Our question: at what biaxial strain in the (111) plane does the strain normal to the plane of ZrNbF6 (Fm-3m) reach 1.8 %, within 0.2 %? We answer it with SevenNet-l3i5 calculations in SevenNet. The answer must come from the settings we can actually run. Those are -1, -0.5, +0.5 and +1 %, and only those.

We begin with a run at +1 %. It returns -1.9 %.

So far the value is too low. Since a crystal that is stretched in a plane usually gets thinner across it, the search moves to -0.5 %. That run gives 0.9 %.

A linear estimate gives about -0.98 %. We pick -1 %, the closest available setting. The run gives 1.8 %.

That meets the tolerance. No further runs are needed.